**Search over the biaxial strain in the (010) plane for a target mean nearest-neighbour distance in Ge11Sn5 (Pmm2)**

For Ge11Sn5 (Pmm2), the biaxial strain in the (010) plane required for a mean nearest-neighbour distance of 2.499 Å within 0.001 Å is located by successive GFN1-xTB runs in tblite 0.8.0. Calculations are available only at the following settings: -1.5, -0.75, 0, +0.75 and +1.5 %.

At 0 %, the initial calculation yields 2.503 Å.

The current value is too high. Since stretching a crystal usually moves its atoms apart, the next run uses -0.75 % and gives 2.499 Å.

This lies within the tolerance, and the search ends.